The biaxial strain in the (100) plane at which CuBSe2 (I-42d) reaches a target extinction coefficient at 193 nm

This section looks at the extinction coefficient at 193 nm of CuBSe2 (I-42d). We look for the biaxial strain in the (100) plane where it equals 1.737, within 0.007. All runs use HSE06 in VASP. Only the following settings are possible for the runs: -0.5, 0, +0.5 and +1 %.

At 0 %, the first run gives 1.837.

The result is too high. One run is not enough to show the direction. So we also run at +0.5 %, which gives 1.794.

Fitting a straight line to the last two runs, we expect the target at about +1.16 %. We run at +1 %, as close as we can get. The result is 1.734.

This is within the tolerance, and the search is finished.